Biaxial strain in the (001) plane and the maximum zone-centre phonon frequency without LO shift of Si2GeSn (P-4m2)

Calculations with PET-MAD-S 1.6 in UPET are used to identify the biaxial strain in the (001) plane that brings the maximum zone-centre phonon frequency without LO shift of Si2GeSn (P-4m2) to 387.3 cm⁻¹, within 1.0 cm⁻¹. Only the settings -2, -1, 0, +1 and +2 % are accessible to calculation.

At +2 %, the first run produces a value of 364.9 cm⁻¹. Because the initial run employed an extreme setting and its result fell short of the target, the search can continue in one direction only. The setting +1 % is taken next and yields 370.0 cm⁻¹. A straight line fitted to the last two values meets the target at approximately −2.4 %. The run at −2 %, the setting closest to this estimate, returns 387.8 cm⁻¹. The result is therefore close enough to the target of 387.3 cm⁻¹, and the search ends after three runs.

The complete set of runs is given in the table below, in chronological order.

```
strain (%)  max. phonon at Γ, no LO shift (cm⁻¹)
2                                          364.9
1                                          370.0
−2                                         387.8
```